Target: a mean nearest-neighbour distance of 1.94 Å within 0.01 Å, among 12 crystals of space group Fd-3m that contain oxygen. Each candidate was calculated individually with PBEsol using VASP 6.6.1. Known values of the mean atomic mass for the candidates are as follows.

```
candidate  mean atomic mass (u)
Lu2Hf2O7                   74.4
Os2Sb2O7                   66.9
Ta2Mn2O7                   53.1
Lu2Ti2O7                   50.7
AgPO3                      37.4
Ta2Zn2O7                   55.0
Lu2Zr2O7                   58.6
HfO2                       70.2
CuReO4                     52.3
Ru3O4                      52.5
Y2Ge2O7                    39.6
V2Cd2O7                    39.9
```

Among crystals of space group Fd-3m that contain oxygen, a higher mean atomic mass has mostly gone with a larger mean nearest-neighbour distance in earlier results, and the selection was made accordingly.

Starting with CuReO4, the mean nearest-neighbour distance comes out as 1.79 Å. This is below the target, so a crystal with a higher mean atomic mass was chosen next: HfO2, whose mean atomic mass is 70.2 u. It gives 1.93 Å. With this result within the tolerance, the search is complete. It required two runs.